Using VASP 6.6.1 with PBE+D3(BJ), runs at several values of the strain along [1-100] under uniaxial stress are made until the minimum direct gap of SiGe3O8 (R-3) is within 0.007 eV of 1.597 eV. Each crystal structure had first been relaxed with PBEsol, and these calculations build on that. Runs are available only at the following settings: -1.6, -0.8, 0, +0.8 and +1.6 %.

The first calculation is done at 0 % and comes out at 1.662 eV. Too high so far. To find out which way to move, a second run is done at -0.8 %, with a result of 1.667 eV. The result got further from the target, so the next try is at +0.8 %, on the other side, with a result of 1.593 eV. The result lies within the tolerance, and the search is finished.